### Crystals of three elements: identification of a crystal with a specified mean nearest-neighbour distance

Which of 10 crystals of three elements has a mean nearest-neighbour distance of 2.442 Å within 0.040 Å? To answer this, the mean nearest-neighbour distance was calculated candidate by candidate using SevenNet-l3i5 in SevenNet. The following table lists the known mean atomic mass of each candidate.

<table>
<tr><th>candidate</th><th>mean atomic mass (u)</th></tr>
<tr><td>Zr2N2O (I4/mmm)</td><td>45.29</td></tr>
<tr><td>Ni3TeO6 (R3)</td><td>39.97</td></tr>
<tr><td>GeCO4 (P4/nbm)</td><td>24.77</td></tr>
<tr><td>SiGeO4 (I4_1/amd)</td><td>27.45</td></tr>
<tr><td>MnFeNi (P3m1)</td><td>56.49</td></tr>
<tr><td>La2In8Ir (P4/mmm)</td><td>126.24</td></tr>
<tr><td>Cd5SeS4 (C2/m)</td><td>76.93</td></tr>
<tr><td>Li2MnO2 (P-3m1)</td><td>20.16</td></tr>
<tr><td>W3SeO12 (Pmm2)</td><td>51.40</td></tr>
<tr><td>ZnCrSi (C2)</td><td>48.49</td></tr>
</table>

Among crystals of three elements, a higher mean atomic mass has mostly gone with a larger mean nearest-neighbour distance in earlier results, and the selection was made accordingly.

1. For Cd5SeS4, the first candidate, the calculated mean nearest-neighbour distance is 2.715 Å.
2. Since the value exceeds the target, MnFeNi was taken next because of its lower mean atomic mass of 56.49 u. The result is 2.425 Å.

MnFeNi meets the target with 2.425 Å, after two runs.